## Determination of the biaxial strain in the (001) plane at which SnO2 (rutile) attains a prescribed minimum optical phonon frequency

The following question is considered: at which biaxial strain in the (001) plane is a minimum optical phonon frequency of 111.54 cm⁻¹ obtained for SnO2 (rutile), within 1.00 cm⁻¹? It is answered by calculations with r2SCAN in VASP. The settings open to calculation are restricted to -1.5, -1, -0.5 and 0 %.

The first run, at -0.5 %, gives 113.50 cm⁻¹.

This value is too high. Since a single run does not show in which direction to proceed, a second run is made at -1 %. It gives 107.96 cm⁻¹.

Neither -1 % nor -0.5 % gives a result within the tolerance, even though these two neighbouring settings bracket the target of 111.54 cm⁻¹. The closer of the two is -0.5 %, with 113.50 cm⁻¹. By linear interpolation, the target would be met at about -0.68 %.